Determination of the strain along [0001] under uniaxial stress at which AuSn (NiAs type) attains a specified maximum zone-centre phonon frequency without LO shift

For AuSn (NiAs type), runs with r2SCAN in GPAW were used to locate the strain along [0001] under uniaxial stress that gives a maximum zone-centre phonon frequency without LO shift of 155.69 cm⁻¹ ± 0.90 cm⁻¹. The search is restricted to the computed settings, namely -1, -0.5, 0, +0.5 and +1 %.

At 0 %, the initial calculation yields 160.25 cm⁻¹. The result lies above the target. To establish the direction, a second calculation is performed at -0.5 %, which yields 164.64 cm⁻¹. On a straight line through the last two results, the target lies at approximately +0.52 %. At +0.5 %, the closest available setting, the value is 155.75 cm⁻¹. With this result the target of 155.69 cm⁻¹ is met within the tolerance, and the search ends.

A complete list of the runs described above follows, arranged in the order of execution.

| strain (%) | max. phonon at Γ, no LO shift (cm⁻¹) |
|---|---|
| 0 | 160.25 |
| -0.5 | 164.64 |
| 0.5 | 155.75 |